## A search through crystals that contain niobium for a given density

Among 12 crystals that contain niobium, the search looks for one whose density comes to 8.5 g/cm³, give or take 0.3 g/cm³, calculating candidates one by one with N12 in VASP.

For every candidate, the mean atomic mass is known in advance and given in the following table.

| candidate | structure | mean atomic mass (u) |
|---|---|---|
| LiNbO3 | R3c | 30 |
| Ca3Nb2O8 | C2/m | 33 |
| NbAs | I4_1md | 84 |
| Nb2Mo3 | I4/mmm | 95 |
| Ca3NbVO8 | Cm | 30 |
| Zr2NbSiC4 | P3m1 | 44 |
| TiNbPd14 | Cmmm | 102 |
| NbPd7 | I4/mmm | 105 |
| Hf2NbSiC4 | P3m1 | 66 |
| Rb2KTaNb2O9 | P3m1 | 48 |
| Ti2NbSiC4 | P3m1 | 33 |
| Rb2KNb3O9 | P3m1 | 42 |

In earlier calculations on crystals that contain niobium, a higher mean atomic mass has mostly been accompanied by a higher density, which gives the search a sensible direction.

First in line is Ca3NbVO8, with a calculated density of 3.7 g/cm³.

That is too low, so the next candidate should have a higher mean atomic mass: Hf2NbSiC4, with 66 u. It gives 8.1 g/cm³.

The result falls short, which calls for a crystal with a higher mean atomic mass. The choice falls on NbAs, at 84 u, and the calculation gives 8.3 g/cm³.

That falls inside the tolerance, so this is the crystal the search set out to find.